### InAgSe2 (I-42d): finding the share of Se replaced by S that gives a chosen formation energy

The task is to find the share of Se replaced by S that gives InAgSe2 (I-42d) a formation energy of -0.4350 eV/atom, to within 0.0005 eV/atom. The formation energy is calculated with SevenNet-0 in SevenNet 0.13.0. Only the settings 0, 25, 50, 75 and 100 % can be computed.

The first run, at 100 %, gives -0.4391 eV/atom.
With the first run at the edge of the range and its value too low, one side of the range is closed. The next run is at 75 %. Its value is -0.4349 eV/atom.
The result falls within the tolerance around the target. The search is complete after two runs.
By interpolation, a value of precisely -0.4350 eV/atom corresponds to about 75.6 %.